This search seeks the biaxial strain in the (001) plane at which the density of states near the Fermi level of ZrCS (C2/m) equals 0.301 states/eV per atom within 0.004 states/eV per atom, computed with AM05 in VASP 6.6.1. Geometries come from an earlier relaxation with PBE. The accessible settings are restricted to -2, -1, 0, +1 and +2 %.

The first run, at 0 %, gives 0.246 states/eV per atom.
This is too low, and one run does not show the direction, so a second run follows at +1 %. It gives 0.231 states/eV per atom.
The last step moved the wrong way. The next run, at −1 %, gives 0.270 states/eV per atom.
Linear estimation puts the target at about −2.6 %. The nearest setting available is −2 %, giving 0.303 states/eV per atom.
The result lies within tolerance, so the search stops after four runs.